## Worked example: the pressure at which Sr2Zr2P3Cl3 (Amm2) reaches a given lattice parameter a

For Sr2Zr2P3Cl3 (Amm2) we seek the pressure that brings its lattice parameter a to 6.117 Å, allowing a tolerance of 0.004 Å. The calculations are run with PBE in VASP 6.6.1. It should be borne in mind that the computations are limited to 0, 0.5, 1 and 2 GPa.

We begin at 0 GPa and obtain 6.163 Å.

Our value is too high at this stage. Since pressure usually shortens the lattice parameters, the next setting to try is 1 GPa, and it gives 6.117 Å.

The value is now close enough to 6.117 Å, and no further runs are needed.